### Crystals of space group P3m1: identification of a crystal with a target mean nearest-neighbour distance

Target: a mean nearest-neighbour distance of 1.913 Å, within 0.030 Å. Candidates: 13 crystals of space group P3m1. Method: PBE in GPAW, one candidate per run. The mean atomic mass of each candidate is already known and is listed below.

<table>
<tr><th>candidate</th><th>mean atomic mass (u)</th></tr>
<tr><td>TaNb2Co8Mo</td><td>78</td></tr>
<tr><td>ScZr3GaIn</td><td>84</td></tr>
<tr><td>Al6AsP5</td><td>33</td></tr>
<tr><td>Sc2CS</td><td>33</td></tr>
<tr><td>HfSi7C8</td><td>29</td></tr>
<tr><td>Au3PdSn</td><td>163</td></tr>
<tr><td>HgSbSe2</td><td>120</td></tr>
<tr><td>In6SbAs5</td><td>99</td></tr>
<tr><td>BaTi3Pb2O9</td><td>56</td></tr>
<tr><td>Si7C5</td><td>21</td></tr>
<tr><td>Si3GeO8</td><td>24</td></tr>
<tr><td>ZnPbS2</td><td>84</td></tr>
<tr><td>TiWC</td><td>81</td></tr>
</table>

Among crystals of space group P3m1, a higher mean atomic mass has mostly been found together with a larger mean nearest-neighbour distance in earlier results. This trend is used to select candidates. Starting with TaNb2Co8Mo, the result is 2.480 Å. Since the value is above the target, Si7C5 is chosen next for its lower mean atomic mass of 21 u. It yields 1.894 Å. The result matches the target, which identifies this crystal as the one sought and ends the search.